The aim was to find the share of P replaced by Sb at which the band gap of GaP (zinc blende) reached 1.4 eV, within 0.2 eV. Each run was an MS-PBEl calculation in VASP. The settings open to the runs were limited to 0, 25, 50 and 100 %.

At 50 %, the first result was 0.3 eV.
The value was below the target. With only one run the direction was unknown, so a second run followed at 0 %, giving 1.9 eV.
A straight line through the last two runs reached the target at about 16 %. The nearest available setting was 25 %, which gave 0.7 eV.
Since 0 % and 25 % are neighbouring settings and their results enclosed 1.4 eV, no further runs were possible. Neither was within the tolerance. The closest value, 1.9 eV, came from 0 %, and a straight line between the two results reached the target at about 10 %.